For Co4Si3Ge (R3), the volume per atom is to be brought to 10.987 Å³, within 0.020 Å³, by varying the pressure. Calculations with PBE in Quantum ESPRESSO supply the values. The accessible settings are limited to 0, 2.5, 5 and 7.5 GPa.

The first run, at 0 GPa, gives 11.250 Å³. It is established that pressure lowers the volume per atom. With the value so far too high, the search continues at 2.5 GPa. The result is 11.121 Å³. A straight line through the last two runs reaches the target at about 5.1 GPa. The nearest available setting is 5 GPa, which gives 10.996 Å³. With the target at 10.987 Å³, the result falls within the tolerance. The search therefore stops.